# Pressure needed for a chosen minimum optical phonon frequency in Al2GaSb2As (Imm2)

Question: at which pressure does the minimum optical phonon frequency of Al2GaSb2As (Imm2) reach 54.33 cm⁻¹, within 0.70 cm⁻¹? We answer this with PBEsol calculations in VASP 6.6.1. Only the settings 0, 1.5, 3, 4.5 and 6 GPa are available for runs.

The search begins at 6 GPa, with a result of 47.01 cm⁻¹. The opening run used one end of the settings. Its value is below what we want. Only the settings on one side can help now. With 3 GPa, the result is 54.34 cm⁻¹. That is within the tolerance of the target. The search ends here.